For LiAgS (half-Heusler), the share of Ag replaced by Na is sought at which the mean nearest-neighbour distance equals 2.6201 Å to within 0.0020 Å. The mean nearest-neighbour distance is calculated with SevenNet-0 using SevenNet 0.13.0. It should be recorded that runs were possible at 0, 25, 50, 75 and 100 % and at no other settings.

The series began at 100 %, with a result of 2.6993 Å.

Because the first run was made at the extreme setting and its result was too high, the search can proceed in one direction only. The run at 75 % followed and gave 2.6650 Å.

The last two results, joined by a straight line, indicate roughly 42 %. At 50 %, the closest setting, the result was 2.6458 Å.

According to a linear estimate based on the last two runs, the target lies at about 17 %. The nearest possible setting is 25 %, and it gave 2.6250 Å.

The last step went in the right direction but not far enough. The next run, at 0 %, gave 2.6204 Å.

The result agrees with the target of 2.6201 Å within the tolerance, so no further runs are needed. The search took five runs.